This section concerns the strain along [010] under uniaxial stress needed for the mean nearest-neighbour distance of ZrHfTi2O8 (Cm) to reach 1.893 Å, within a tolerance of 0.001 Å. I ran PET-OMAD-S calculations in UPET 0.3.1 at successive settings. Calculations can be carried out only at the following settings: -3, -2, -1 and 0 %.

My first run used 0 % and gave a value of 1.904 Å. Given that stretching a crystal usually moves its atoms apart, and that the value so far was too high, the appropriate next setting was −2 %. At this setting I found 1.893 Å. This lies within the tolerance around the target of 1.893 Å, so I ended the search after two runs.